In8WSe6S (P3m1): setting lattice parameter c by pressure

At which pressure does In8WSe6S (P3m1) reach a lattice parameter c of 32.54 Å, within 0.03 Å? Runs with r2SCAN+rVV10 in the unnamed code answer this. The grid of settings is fixed at 0, 0.5, 1 and 1.5 GPa, so every run has to use one of these.

Run 1: 1 GPa, result 32.34 Å.

Current result: too low. Because pressure usually shortens the lattice parameters, 0 GPa is the setting to try next. The run gives 32.80 Å.

Straight-line estimate: 0.57 GPa. Next run at 0.5 GPa, the nearest available, returns 32.55 Å.

The target is met within tolerance after three runs. No further runs.

Below is each run from this entry, listed in the order it was made.

```
pressure (GPa)  c (Å)
1               32.34
0               32.80
0.5             32.55
```